# A screen of crystals that contain thallium for a chosen maximum zone-centre phonon frequency without LO shift

Which of 14 crystals that contain thallium has a maximum zone-centre phonon frequency without LO shift of 204.27 cm⁻¹, within 10.00 cm⁻¹? To answer this, we run LDA calculations in SIESTA, one candidate at a time. Before the search, we collect the known mean atomic mass of every candidate in a table.

| candidate | structure | mean atomic mass (u) |
|---|---|---|
| TlBiS2 | R-3m | 119.37 |
| NaTlI2 | P4/mmm | 120.29 |
| YTlO3 | R32 | 68.26 |
| InTlP2 | R3m | 95.29 |
| ZnTlF3 | cubic perovskite | 65.35 |
| Tl4SnS4 | P-43m | 118.27 |
| Zr3Tl | Pm-3n | 119.51 |
| TlCuSe2 | I-42d | 106.47 |
| TlAgI2 | P4/mmm | 141.51 |
| GaTlTeSe | P-6m2 | 120.17 |
| AlTlSb2 | P-4m2 | 118.72 |
| InTlI2 | P4/mmm | 143.25 |
| InTlPt | half-Heusler | 171.43 |
| TlCuTe2 | I-42d | 130.78 |

Earlier results show a trend for crystals that contain thallium. When their mean atomic mass is higher, their maximum zone-centre phonon frequency without LO shift is mostly lower, so I let this guide the choice. The first candidate is GaTlTeSe, and its maximum zone-centre phonon frequency without LO shift is 283.70 cm⁻¹. Since the last value is too high, the next candidate is TlAgI2, with a higher mean atomic mass of 141.51 u. We obtain 115.19 cm⁻¹. From a linear estimate based on the last two results, we expect the target near a mean atomic mass of 130.23 u. The nearest remaining candidate is TlCuTe2, at 130.78 u, which yields 200.76 cm⁻¹. This matches 204.27 cm⁻¹ within the tolerance, so the search ends here after three runs.